The band gap of HgI (I4/mmm) should reach 1.478 eV, within 0.020 eV. The pressure needed for this is found from r2SCAN+D3(BJ) calculations in VASP. Calculations are available only at the following settings: 0, 0.5, 1 and 2 GPa.

Starting at 0 GPa, the value comes out as 1.757 eV.

Because the first setting lay at the limit of the range and the value came out too high, only one side is left to search. The run at 1 GPa gives 1.476 eV.

At 1 GPa, the result of 1.476 eV meets the target. In all, two runs were made.

By interpolation, the setting for exactly 1.478 eV is about 0.993 GPa.